Runs with LDA in the unnamed code are used to find the biaxial strain in the (100) plane that brings the density of TaVSi4 (P2) to 7.210 g/cm³, within 0.020 g/cm³. The choice is limited to -1, 0, +1 and +2 %, since runs are possible only there.

The first result, at +2 %, is 6.996 g/cm³. +1 % comes next and gives 7.109 g/cm³. It was chosen because the value so far is too low and stretching a crystal usually lowers its density. By a straight line through the last two points the target lies at about +0.1 %. The run at 0 %, nearest to it, gives 7.223 g/cm³. That lies close enough to the target of 7.210 g/cm³, and the search stops here.